# Finding a crystal with a chosen volume per atom among crystals that contain tin

This search covers 10 crystals that contain tin. The target is a volume per atom of 10.832 Å³, within 0.600 Å³, calculated with MACE-MPA-0+D3(BJ) in MACE 0.3.16 for one candidate at a time.

Each candidate's mean atomic mass is known beforehand and given in the table.

```
candidate           mean atomic mass (u)
Hf2GeSnO8 (I-4m2)                  56.36
CaHfSnPbO6 (F-43m)                 64.05
Zn2GeSn2O8 (C2/m)                  43.75
SiGe2SnO8 (Cmmm)                   35.00
Ge2SnS2O4 (P1)                     43.57
Cs2Sn2I3Br3 (Pmmm)                112.37
HfTi2SnO8 (P3m1)                   43.41
Hg2GeSnAs3P (P1)                  106.03
Si5SnC6 (P3m1)                     27.60
GeSn2N4 (P2_1/m)                   52.30
```

Earlier results for crystals that contain tin show that those with a higher mean atomic mass mostly have a larger volume per atom. This guides the choice of candidates.

The calculation for Hf2GeSnO8, the first candidate, gives a volume per atom of 12.513 Å³. The result exceeds the target, so the search turns to a lower mean atomic mass. With GeSn2N4, whose mean atomic mass is 52.30 u, the value is 15.252 Å³. With GeSn2N4, the value moved the wrong way, despite the guide. The mean atomic mass does not account for everything, and further candidates are calculated. Since the result is too high, HfTi2SnO8 is chosen next for its lower mean atomic mass of 43.41 u. The result is 27.374 Å³. The result for HfTi2SnO8 does not follow the rule of thumb and lies further from the target. Factors other than the mean atomic mass must matter, so the search is continued. As the value is above the target, Si5SnC6 is tried next, having a lower mean atomic mass (27.60 u). It yields 11.214 Å³. This crystal is the one sought, and the search ends here.